A search is made among 11 crystals of space group I4mm that contain oxygen for an elastic constant C12 of 48.9 GPa, within 2.0 GPa. One candidate at a time is calculated, with SevenNet-l3i5 in SevenNet.

The candidates and their formation energy, taken from earlier calculations:

| candidate | formation energy (eV/atom) |
|---|---|
| CaLaAlO4 | -3.192 |
| LaTiAgO4 | -2.541 |
| LaAlPbO4 | -2.562 |
| CsLaIrO4 | -1.689 |
| NaLaIrO4 | -1.831 |
| Sr3HfSnO7 | -2.788 |
| BaSrIrO4 | -1.887 |
| KLaIrO4 | -1.842 |
| NaLaTiO4 | -2.959 |
| Sr3NbAlO7 | -2.865 |
| Sr3ZrRuO7 | -2.515 |

The choice was guided by earlier results for crystals of space group I4mm that contain oxygen: where the formation energy is higher, the elastic constant C12 is mostly lower.

First candidate: LaAlPbO4. Result: 94.1 GPa. Too high. Next comes CsLaIrO4, whose formation energy is higher (-1.689 eV/atom). Result: 47.4 GPa. The target of 48.9 GPa is met by this crystal. The search is complete after two runs.